### Determination of the pressure at which CuO (P4_2/mmc) attains a specified change in volume per atom

The pressure at which the change in volume per atom of CuO (P4_2/mmc) reaches -1.538 %, within 0.200 %, is sought. It is determined by calculations with PBE in GPAW. Calculations are available only at the settings 2, 4, 6 and 8 GPa.

A first calculation is made at 4 GPa, with the result -2.719 %.
The value is below the target, and the direction of change is not yet known, so 2 GPa is tried next. It gives -1.406 %.
The tolerance is met, and no further runs are needed. In all, two runs were made.